# Finding the biaxial strain in the (100) plane that gives TiSn3Se2S6 (C2) a chosen strain normal to the plane

The aim is a strain normal to the plane of 1.50 % for TiSn3Se2S6 (C2), within 0.10 %, and the setting to vary is the biaxial strain in the (100) plane. Each run is a PET-OMat-S calculation in UPET. My calculations are limited to the following settings: -1.6, -0.8, +0.8 and +1.6 %.

To start, I take -0.8 % and get 0.71 %. The current result is too low. I use the fact that a crystal that is stretched in a plane usually gets thinner across it, so -1.6 % is the natural next step. It gives 1.48 %. This is close enough to the target of 1.50 %, and the search ends after two runs.